Here we want to know what biaxial strain in the (100) plane brings the volume per atom of RuAs2 (Pnnm) to 16.25 Å³, within a tolerance of 0.02 Å³. Each step is a calculation with PBEsol using VASP 6.6.1. You cannot pick any value you like here. Runs are possible at -2.25, -1.5, -0.75 and 0 %, and at no other settings.

At 0 %, the first run comes out at 16.57 Å³. So far the value is too high. Since stretching a crystal usually gives it more volume, the next setting should lie on the side this points to, so we try -0.75 %. It gives 16.41 Å³. A straight line through the last two runs reaches the target at about -1.50 %. The nearest available setting is -1.5 %, which gives 16.25 Å³. Since this lies within the tolerance, no further runs are needed.